This section looks for one among 12 crystals of three elements with a density of 5.689 g/cm³, within 0.400 g/cm³. Candidates are calculated one at a time with PBEsol in VASP. The mean atomic mass is already known for all candidates. It is given in the table below.

```
candidate     structure  mean atomic mass (u)
KLuF4              R-3m                    48
TiSi3O8           P-4m2                    22
Mn2NiPt            Cmmm                    91
Pt2Bi3As           P2_1                   182
ZrVF6             Fm-3m                    32
Ga5Sb2As3            Cm                    82
Zn4Se3S              Pm                    66
VRuSb      half-Heusler                    91
Na3TaS4           P-43m                    47
InAu2Bi3         P4/mmm                   189
BaAlPt            P-6m2                   120
NbCo6Mo           P-6m2                    68
```

For crystals of three elements, a higher mean atomic mass mostly goes with a higher density. The search uses this as a guide.

The search begins with Pt2Bi3As, which gives 12.916 g/cm³. Since this is too high, Mn2NiPt is chosen next. Its mean atomic mass, 91 u, is lower. It gives 11.361 g/cm³. The value is too high. So the search moves to a lower mean atomic mass. The next candidate is TiSi3O8 (22 u), which gives 1.917 g/cm³. A linear estimate from the last two results places the target near a mean atomic mass of 50 u. The closest remaining candidate is KLuF4 (48 u). It gives 5.398 g/cm³. This is the crystal that was looked for. The search ends here.